For ScAl2GaN4 (P-42m), the volume per atom should come to 11.79 Å³, within 0.01 Å³, and the task is to find the biaxial strain in the (001) plane that does this. Calculations are made with PBEsol in Quantum ESPRESSO 7.5. For reference, the settings that can be run are 0, +1.2, +2.4 and +3.6 %. Values in between cannot be computed directly.

The first run, at +1.2 %, gives 11.70 Å³.

The value so far is too low. Since stretching a crystal usually gives it more volume, the next run moves to +2.4 %, which gives 11.78 Å³. That is close enough to the target of 11.79 Å³, and the search stops after two runs.